Finding the strain along [001] under uniaxial stress that gives TiV2W3N6 (Imm2) a set transverse strain

We want the strain along [001] under uniaxial stress at which the transverse strain of TiV2W3N6 (Imm2) reaches -0.4 %, within 0.1 %. MACE-MPA-0 calculations in MACE answer this. Our data set gives results at -3, -1.5, +1.5 and +3 % only.

At +3 % the calculation gives -0.8 %.

Physics points the way here: a crystal that is stretched in one direction usually shrinks across it. With the value too low, we pick +1.5 %. The result is -0.4 %.

This is close enough. We end the search here.